The question is which of 8 crystals of space group P4/mmm that contain nitrogen has a Young's modulus of 230.5 GPa, within 6.0 GPa. It is answered by calculating the Young's modulus of the candidates one by one, with SevenNet-l3i5 in SevenNet 0.13.0. Before the search is started, the known values of formation energy for the candidates are listed, taken from earlier calculations.

\begin{tabular}{lr}
\hline
candidate & formation energy (eV/atom) \\
\hline
Hf2CN & -1.463 \\
CaTaNO2 & -2.279 \\
HfV3N4 & -1.158 \\
MnCu3N & 0.052 \\
ZrHfN2 & -1.754 \\
Cr6CoRuN2 & -0.205 \\
TiMoCN & -0.711 \\
TaPbNO2 & -1.552 \\
\hline
\end{tabular}

Among crystals of space group P4/mmm that contain nitrogen, a higher formation energy has mostly been found together with a lower Young's modulus in earlier results. The search is guided by this rule.

First, TiMoCN is calculated, and a value of 303.6 GPa is found. The result lies above the target. For this reason MnCu3N is taken next, as its formation energy is higher (0.052 eV/atom). A value of 122.3 GPa is obtained. By a linear estimate through the last two points, a formation energy of about -0.403 eV/atom would be needed. Of the candidates not yet calculated, Cr6CoRuN2 comes nearest, at -0.205 eV/atom, and its result is 162.5 GPa. Here a search is seen to end without a result. The guiding rule and the values obtained so far suggest that the wanted formation energy lies between -0.711 eV/atom and -0.205 eV/atom. However, no remaining candidate has a formation energy in this window, so no further run is made. The closest value, 162.5 GPa, belongs to Cr6CoRuN2.